This search covers 14 crystals that contain fluorine, and the aim is a maximum zone-centre phonon frequency without LO shift of 354.19 cm⁻¹ within 10.00 cm⁻¹. Candidates are calculated one by one with PBE+D3 in SIESTA.

Each candidate's mean nearest-neighbour distance, known from earlier calculations, appears in the following table.

| candidate | mean nearest-neighbour distance (Å) |
|---|---|
| AuBiH2F2 (R3m) | 2.15 |
| BaCaCl2F2 (R3m) | 2.58 |
| MgZnAsF (P-6m2) | 2.38 |
| MgZnPF (P-6m2) | 2.30 |
| CsRbF2 (P4/mmm) | 2.94 |
| Zn3CdF8 (Pm-3m) | 2.22 |
| BaCaBr2F2 (R3m) | 2.63 |
| Ba3CdF8 (Pm-3m) | 2.52 |
| CsKF2 (P4/mmm) | 2.88 |
| MgF2 (rutile) | 2.02 |
| CsNaF2 (P4/mmm) | 2.80 |
| Sr3CdF8 (Pm-3m) | 2.45 |
| Ag2BrF (P4/nmm) | 2.40 |
| MgZnNF (P-6m2) | 2.05 |

In earlier results for crystals that contain fluorine, the maximum zone-centre phonon frequency without LO shift is mostly lower where the mean nearest-neighbour distance is larger. This is used to choose the next candidate.

The first candidate is CsRbF2, with a maximum zone-centre phonon frequency without LO shift of 168.33 cm⁻¹. Too low. Next comes BaCaBr2F2, whose mean nearest-neighbour distance is smaller, at 2.63 Å, and its result is 299.91 cm⁻¹. According to a straight line through the last two points, a mean nearest-neighbour distance of about 2.50 Å should meet the target. The closest remaining choice, Ba3CdF8 at 2.52 Å, gives 338.35 cm⁻¹. Linear estimation from the last two results suggests a mean nearest-neighbour distance of about 2.47 Å. With 2.45 Å, Sr3CdF8 is the nearest candidate left. It yields 354.66 cm⁻¹. With this result, the crystal sought has been found.